This section looks for one among 15 crystals that contain lead with a mean nearest-neighbour distance of 2.26 Å, within 0.04 Å. Candidates are calculated one at a time with PET-OMat-S in UPET.

The following table gives the mean atomic mass of every candidate. This property is known in advance.

```
candidate     structure  mean atomic mass (u)
MgGePb2N4          Ama2                  70.9
MgPb2Te2Se        P-3m1                 128.8
Pb2TeS             Pmmm                 143.5
CdPbS2           P4/mmm                  95.9
BeCd2PbSe4         Pmm2                  94.6
MgTa2PbN4         I-4m2                  81.2
WPb2O5             Pnma                  84.8
Sn2Pb2TeSe2S     P4/mmm                 121.2
PbSnS2             R-3m                  97.5
MgPb2TeO6         Fm-3m                  66.2
Zn3Pb3Se4S2        P4mm                  99.8
GePbSe2          P4/mmm                 109.4
RhPb2            I4/mcm                 172.4
TaGe2Pb2C          P3m1                 125.4
NaPbSb           P4/nmm                 117.3
```

Earlier results for crystals that contain lead show that those with a higher mean atomic mass mostly have a larger mean nearest-neighbour distance. This guides the choice.

The first calculation is for NaPbSb. Its mean nearest-neighbour distance is 3.20 Å. Since this is too high, MgGePb2N4 is chosen next. Its mean atomic mass, 70.9 u, is lower. It gives 2.04 Å. A linear estimate from the last two results places the target near a mean atomic mass of 79.7 u. The closest remaining candidate is MgTa2PbN4 (81.2 u). It gives 2.24 Å. This crystal fits. Three runs were made in all.